We have 11 crystals of space group I4/m that contain oxygen. We want one with a volume per atom of 11.0 Å³, give or take 0.1 Å³. Each candidate is calculated in turn with LDA in Quantum ESPRESSO 7.5.

The candidates and their known mean atomic mass:

| candidate | mean atomic mass (u) |
|---|---|
| Sr2HfTiO6 | 49.8 |
| Ba2CaWO6 | 59.5 |
| Ba2CaTeO6 | 53.8 |
| Ca2TiPtO6 | 41.9 |
| Ba2ZrPbO6 | 66.9 |
| Sr2MgWO6 | 47.9 |
| Sr2RuPbO6 | 58.0 |
| Sr2RuSnO6 | 49.1 |
| Sr2ZrHfS2O4 | 57.3 |
| Sr2TiPtO6 | 51.4 |
| Sr2ZrHfO6 | 54.1 |

Among crystals of space group I4/m that contain oxygen, a higher mean atomic mass mostly goes with a larger volume per atom. Earlier results show this. It guides which candidate to try next.

First candidate: Ba2ZrPbO6, with a volume per atom of 14.7 Å³.

We are above the target. We pick a crystal with a lower mean atomic mass. That is Sr2TiPtO6, with 51.4 u, and it gives 11.6 Å³.

The linear estimate from the last two results is a mean atomic mass of about 48.4 u. Among the remaining candidates, Sr2MgWO6 is nearest, with 47.9 u. The result is 11.9 Å³.

Sr2MgWO6 did not behave as the rule of thumb predicts. Its result is further from the target. The mean atomic mass is only part of the picture. We are above the target. We pick a crystal with a lower mean atomic mass. That is Ca2TiPtO6, with 41.9 u, and it gives 11.0 Å³.

This is the crystal we wanted. No further candidates are needed.